Search over thickness of a film with (11-20) faces for the target mean nearest-neighbour distance of CoPd (WC type)

The goal is the thickness of a film with (11-20) faces that brings the mean nearest-neighbour distance of CoPd (WC type) to 2.4812 Å, with a tolerance of 0.0030 Å. The runs use PET-OMat-S in UPET. Our setup supports runs at 5.3, 6.6, 8 and 9.3 Å only.

A first run at 9.3 Å returns 2.4974 Å. Because the first run already sits at an extreme setting and its value is too high, the search can only move in one direction. The next run takes 8 Å and yields 2.4828 Å. The result matches the target of 2.4812 Å within the tolerance, and the search stops after two runs.